I search 10 crystals that contain chromium for a formation energy of 0.459 eV/atom ± 0.040 eV/atom, calculating one candidate after another with PBE in VASP.

The mean atomic mass is already known for each candidate, as listed below.

```
candidate,structure,mean atomic mass (u)
Cr6FeMo6,R-3m,72.58
CrSe2O6,P2_1/c,33.99
CrCu2W3B,Fd-3m,105.92
Pr2Cr12P7,Pm,53.46
Cr2CoP3,Pm,42.64
Sc2CrSiN4,P-6m2,28.25
Cr2AuPb2,I4_1/amd,143.07
Tb6Zr3Cr4C,P6_3/mmc,103.37
CrAl3Cd2S8,R-3m,43.87
Tb2Cr15Ir2,R-3m,78.01
```

Guide for the choice: in earlier results for crystals that contain chromium, crystals with a higher mean atomic mass have mostly had a higher formation energy. The search begins with Cr2CoP3, with a formation energy of −0.558 eV/atom. Since the value falls short, I move to a higher mean atomic mass and choose CrCu2W3B (105.92 u). The result is 0.127 eV/atom. From a straight line through the two latest results, the target lies near a mean atomic mass of 136.59 u. Cr2AuPb2, with 143.07 u, is closest and gives 0.436 eV/atom. At 0.436 eV/atom, Cr2AuPb2 meets the target of 0.459 eV/atom, after three runs.